This section searches for the share of Ga replaced by Al that gives GaInSbAs (R3m) a volume per atom of 28.704 Å³, with a tolerance of 0.010 Å³. All runs use PET-MAD-S 1.6, as implemented in UPET. Calculations are available only at 0, 25, 50, 75 and 100 %.

The search begins at 75 %, with a result of 28.830 Å³. The result is too high. With only one point the direction is unknown, so the next run is at 50 %, giving 28.769 Å³. A straight line through the last two runs reaches the target at about 23 %. The nearest available setting is 25 %, which gives 28.708 Å³. The target value 28.704 Å³ is reached within the tolerance, which ends the search.